Question: at which biaxial strain in the (0001) plane does the minimum direct gap of Si5PbC6 (P3m1) come to 2.190 eV, within 0.020 eV? I answer it with GFN1-xTB calculations in tblite 0.8.0. Runs are possible at -3.6, -2.4, -1.2 and 0 % only.

The first run, at 0 %, gives 2.459 eV.

I started at one end of the available settings and the value was too high. Every remaining setting lies on one side. With -2.4 % the value is 2.197 eV.

This result is within the tolerance, so no further runs are needed.